# Volume per atom of crystals with the rock-salt structure: search for a target value

Calculations with vdW-DF-C09 in SIESTA 5.4.2 were made, one candidate at a time, to find which of 13 crystals with the rock-salt structure had a volume per atom of 8.3 Å³ within 0.8 Å³. Known values of the mean atomic mass for the candidates were as follows:

\begin{tabular}{lr}
\hline
candidate & mean atomic mass (u) \\
\hline
SrS & 60 \\
SnSb & 120 \\
InTe & 121 \\
GaSb & 96 \\
SnAs & 97 \\
SiC & 20 \\
SnBi & 164 \\
TiN & 31 \\
GaSe & 74 \\
CdSe & 96 \\
TiC & 30 \\
SnP & 75 \\
ZnO & 41 \\
\hline
\end{tabular}

The candidates were ordered using earlier results for crystals with the rock-salt structure: in those, a higher mean atomic mass mostly meant a larger volume per atom.

First, TiN was calculated: 9.4 Å³.

The value was above the target. A lower mean atomic mass was needed, and TiC, at 30 u, gave 10.0 Å³.

With TiC, the result moved away from the target despite its mean atomic mass. The rule of thumb did not hold here, and the search went on. Since the value exceeded the target, SiC, with its lower mean atomic mass of 20 u, was taken next, giving 8.4 Å³.

This one fell within the tolerance and was taken as the result of the search for 8.3 Å³.